Finding the pressure at which the change in volume per atom of AlB2N3 (Cmc2_1) is -1.258 %, within 0.200 %, took several r2SCAN calculations in VASP, which I describe below. The settings open to us are 4, 8, 12 and 16 GPa, and no other values can be run.

The first run, at 16 GPa, gave -4.867 %. With the first run at the very end of the range and its value too low, there was just one direction left to go. 8 GPa came next and gave -2.570 %. Drawing a straight line through the last two results puts the target at roughly 3.4 GPa. The closest setting I could use was 4 GPa, and there the result was -1.323 %. Since this lies within the tolerance, the search was complete after three runs.

Below is the full list of those runs, kept in the order in which they were made.

| pressure (GPa) | change in volume (%) |
|---|---|
| 16 | -4.867 |
| 8 | -2.570 |
| 4 | -1.323 |